## Selecting from crystals that contain selenium by band gap

Problem: which of the 10 crystals that contain selenium has a band gap of 0.453 eV, to within 0.050 eV? The band gap is calculated with PBE+D3(BJ) in ABINIT, one candidate at a time.

Earlier calculations give the mean nearest-neighbour distance of each candidate, listed below.

| candidate | mean nearest-neighbour distance (Å) |
|---|---|
| CdSe (P3_221) | 2.6321 |
| Bi2TeSe2 (R-3m) | 2.9490 |
| Ga2SeS (P-3m1) | 2.4081 |
| Al4SeS3 (P-6m2) | 2.3462 |
| Sb4Te5Se (R-3m) | 3.0113 |
| CdPbSeS (P-6m2) | 2.6703 |
| SnSe2 (Ibam) | 2.5786 |
| Al2Ga2Se3S (P3m1) | 2.4245 |
| Sb2Se3 (R-3m) | 2.8354 |
| BiSbTeSe2 (R3m) | 2.9068 |

We are guided by earlier results for crystals that contain selenium: where the mean nearest-neighbour distance is larger, the band gap is mostly smaller.

The first candidate is Al2Ga2Se3S. Its band gap comes out at 1.063 eV. Too high, so CdPbSeS is tried next, with its larger mean nearest-neighbour distance of 2.6703 Å. Result: 0.000 eV. A straight line through the last two results puts the target at a mean nearest-neighbour distance of about 2.5656 Å. Of those left, SnSe2 is nearest (2.5786 Å) and gives 0.886 eV. A linear estimate from the last two results gives a mean nearest-neighbour distance of roughly 2.6234 Å. The closest remaining candidate is CdSe, at 2.6321 Å, which gives 0.470 eV. This crystal therefore meets the requirement, which ends the search.